The target is an ionisation energy of 5.157 eV, with a tolerance of 0.100 eV, among 15 films with (010) faces. Each candidate is calculated separately with r2SCAN in VASP. The crystal structures were relaxed with PBEsol beforehand, and these calculations use those geometries. For each candidate, the band gap from earlier calculations is as follows.

```
candidate	crystal structure	film	band gap (eV)
Y2ScAlN4(010)	C2/m	8.1 Å	0.94
ZnPbS2(010)	Cm	3.7 Å	2.94
InAlN2(010)	Pna2_1	6.6 Å	1.67
Li2PdO2(010)	Immm	7.6 Å	1.37
CsPbBr3(010)	Pnma	9.1 Å	3.63
Sc2GaN3(010)	Immm	6.7 Å	1.37
Mg2ZnHg2Te5(010)	Cm	4.5 Å	2.29
AlGa2AsP2(010)	Cm	7.8 Å	1.45
BaSnS2(010)	P2_1/c	12.0 Å	2.08
LaBO3(010)	–	8 Å, O at the surface	4.04
Ge5Te4S(010)	Cm	4.1 Å	0.69
Al2GaInSb4(010)	Cm	4.4 Å	1.45
AlAgSeS(010)	Cc	4.1 Å	2.95
Pb3TeSe2(010)	P2_1/m	6.6 Å	0.65
Ga2In3AsP4(010)	Imm2	6.1 Å	0.30
```

For films with (010) faces, earlier results link a larger band gap to a higher ionisation energy in most cases. This is used to pick the next candidate.

The search begins with Mg2ZnHg2Te5(010), which gives 5.632 eV.

The result is above the target, so I moved to a crystal with a smaller band gap, namely InAlN2(010) at 1.67 eV. It gives 5.732 eV.

InAlN2(010) broke the rule of thumb and moved the result away from the target, so more than the band gap is involved. The search continues. To bring the value down, the next candidate has a smaller band gap: Y2ScAlN4(010) (0.94 eV). The result is 3.092 eV.

Too low. The next candidate is Al2GaInSb4(010), whose band gap is larger at 1.45 eV, and it gives 5.161 eV.

This is close enough to 5.157 eV, and the search ends here after four runs.